We seek the share of Te replaced by P at which LaTe (rock salt) has a density of 5.4 g/cm³. A deviation of 0.1 g/cm³ is accepted. The density is calculated with optB88-vdW, using CP2K. Calculations are available only at the following settings: 0, 25, 50, 75 and 100 %.

A first calculation at 100 % yields 5.1 g/cm³.

The value from the first run is too low. That run used the outermost setting, so nothing lies further in that direction. We therefore turn to 75 %, and obtain 5.4 g/cm³. The result is close enough to 5.4 g/cm³. The search is complete after two runs.